We seek the biaxial strain in the (001) plane at which ZnGeN2 (Pna2_1) has a band gap of 2.091 eV, to within 0.020 eV, and we use r2SCAN in VASP 6.6.1 to find it. We take the crystal structures from relaxations carried out beforehand with PBEsol. The calculations cover only the settings 0, +1.5, +3 and +4.5 %.

At 0 %, the starting point, the calculation yields 2.182 eV. An extreme setting starts the search, and its result exceeds the target. This leaves candidates on one side only. Among them, +1.5 % comes next and gives 2.092 eV. This lies within the tolerance, and the search ends after two runs.